Crystals with the Heusler structure with a prescribed maximum zone-centre phonon frequency without LO shift

The target is a maximum zone-centre phonon frequency without LO shift of 80 cm⁻¹, within 10 cm⁻¹, among 12 crystals with the Heusler structure. Each candidate is calculated in turn with WC, using SIESTA 5.4.2. Each candidate's volume per atom, taken from earlier calculations, is shown in the following table.

```
candidate	volume per atom (Å³)
Cs2BrF	31.6
V2RuMo	13.6
Cs2IBr	41.7
LaInCu2	19.3
VAlFe2	11.3
Cs2BrCl	35.6
LiIn2Pd	17.7
LiGa2Pd	14.3
MnTlNi2	13.7
LiPdSn2	19.0
CuHg2Bi	21.3
LiAl2Pd	14.1
```

Within crystals with the Heusler structure, earlier results link a larger volume per atom to a lower maximum zone-centre phonon frequency without LO shift in most cases, which guides the choice of candidates. The search opens with MnTlNi2, whose maximum zone-centre phonon frequency without LO shift comes out as 209 cm⁻¹. With the result too high, LaInCu2 is chosen for its larger volume per atom of 19.3 Å³. It returns 170 cm⁻¹. A straight line through the last two results puts the target at a volume per atom of about 32.2 Å³. Of the remaining candidates, Cs2BrF comes nearest (31.6 Å³) and gives 115 cm⁻¹. From a linear estimate the target lies near a volume per atom of 39.4 Å³. Among the candidates left, Cs2IBr at 41.7 Å³ is closest. It returns 75 cm⁻¹. Here the crystal that was looked for is found, and no further candidates are needed.